Calculations with rVV10 in the unnamed code are performed on one candidate at a time to find which of 8 crystals of space group P4/nmm has an elastic constant C13 of 12 GPa, within 1 GPa.

The mean nearest-neighbour distance of each candidate, known from earlier calculations, is listed in the following table.

```json
[
  {"candidate": "GeSnO2", "mean nearest-neighbour distance (Å)": 2.1876},
  {"candidate": "SnO", "mean nearest-neighbour distance (Å)": 2.2671},
  {"candidate": "SrCdPF", "mean nearest-neighbour distance (Å)": 2.6218},
  {"candidate": "CaCdPF", "mean nearest-neighbour distance (Å)": 2.5547},
  {"candidate": "CdPbPF", "mean nearest-neighbour distance (Å)": 2.6588},
  {"candidate": "CuO", "mean nearest-neighbour distance (Å)": 1.9627},
  {"candidate": "GeO", "mean nearest-neighbour distance (Å)": 2.1054},
  {"candidate": "TiNbSe", "mean nearest-neighbour distance (Å)": 2.6934}
]
```

Earlier results for crystals of space group P4/nmm show that those with a larger mean nearest-neighbour distance mostly have a higher elastic constant C13. This trend was used to guide the choice of candidates.

The first crystal examined is SnO, and its elastic constant C13 is 16 GPa.

To lower the result, a crystal with a smaller mean nearest-neighbour distance is selected: GeSnO2 (2.1876 Å). Its calculation yields 14 GPa.

A straight line through the last two results places the target at a mean nearest-neighbour distance of about 2.1081 Å. Of the remaining candidates, GeO comes nearest (2.1054 Å) and gives 13 GPa.

This crystal is therefore the one that was sought, and the search was concluded after three runs.